# Screening crystals with the wurtzite structure by band gap

Task: among 11 crystals with the wurtzite structure, find one with a band gap of 2.3 eV, within 0.1 eV. I compute one candidate at a time, using RPBE in Elk. The structures were relaxed beforehand with PBEsol. Each candidate with its known mean atomic mass:

| candidate | mean atomic mass (u) |
|---|---|
| CdS | 72.23 |
| CdSe | 95.69 |
| SiC | 20.05 |
| BeO | 12.51 |
| SnC | 65.36 |
| InSb | 118.29 |
| InP | 72.90 |
| WN | 98.92 |
| InN | 64.41 |
| InAs | 94.87 |
| CdTe | 120.00 |

Earlier results for crystals with the wurtzite structure show that those with a higher mean atomic mass mostly have a smaller band gap. I use this to choose candidates.

1. I begin with InSb and get a band gap of 0.0 eV.
2. Below target. The next choice is InP, with a lower mean atomic mass of 72.90 u, giving 0.9 eV.
3. That is below the target. Next is InN, with a lower mean atomic mass of 64.41 u. Result: 0.0 eV.
4. InN went the wrong way, contrary to the rule of thumb. The mean atomic mass does not decide everything. The search goes on. To raise the result, a candidate with a lower mean atomic mass is selected, namely SiC (20.05 u). It yields 2.3 eV.

This crystal fits, which ends the search.